We looked among 10 crystals of two elements for one whose transverse speed of sound came to 10.58 km/s, within 0.20 km/s, calculating one candidate after another with revPBE+D3(BJ) in CP2K. The known mean atomic mass of the candidates is shown in the following table.

| candidate | mean atomic mass (u) |
|---|---|
| MgO (rock salt) | 20.2 |
| AlN (wurtzite) | 20.5 |
| ZnO (wurtzite) | 40.7 |
| CdSe (zinc blende) | 95.7 |
| GaN (wurtzite) | 41.9 |
| GaAs (zinc blende) | 72.3 |
| LuB2 (P6/mmm) | 65.5 |
| BN (wurtzite) | 12.4 |
| CdTe (zinc blende) | 120.0 |
| AgSe3 (Im-3m) | 86.2 |

Previous calculations on crystals of two elements had shown a tendency for the transverse speed of sound to be lower when the mean atomic mass was higher. That tendency guided which candidate came next.

The first candidate was AgSe3, with a transverse speed of sound of 1.92 km/s. The value was too low, pointing to a lower mean atomic mass. The next candidate, BN with 12.4 u, gave 10.68 km/s. The match was close enough to 10.58 km/s, and the search among the crystals ended with this one.